The question is which of 8 crystals of three elements has a density of states at the Fermi level of 0.41 states/eV per atom, within 0.02 states/eV per atom. The density of states at the Fermi level is calculated for one candidate at a time, with LDA in GPAW. All structures had already been relaxed with rev-vdW-DF2. This is a different method from the one used for the values.

For every candidate, the mean atomic mass is known beforehand. The following table gives it.

```
candidate  structure  mean atomic mass (u)
CdGeTe2       I4/mcm                   110
CdGeS2        I4/mcm                    62
CdGeSe2       I4/mcm                    86
VTeSe          P-3m1                    86
ZnCdO2        P4/mmm                    52
GeSnTe2       Pmn2_1                   112
WBiI           P-6m2                   173
WPI            P-6m2                   114
```

Within crystals of three elements, crystals with a higher mean atomic mass mostly show a higher density of states at the Fermi level. This comes from earlier results. It guides which candidate we try.

CdGeS2 is the first candidate. It gives a density of states at the Fermi level of 0.35 states/eV per atom. The result is too low. The search moves to a higher mean atomic mass. The next candidate is VTeSe, at 86 u. It yields 0.35 states/eV per atom. Since the result is too low, the next candidate has a higher mean atomic mass. It is CdGeTe2, whose mean atomic mass is 110 u. The calculation gives 0.41 states/eV per atom. This crystal meets the target within the tolerance. No further candidates are needed.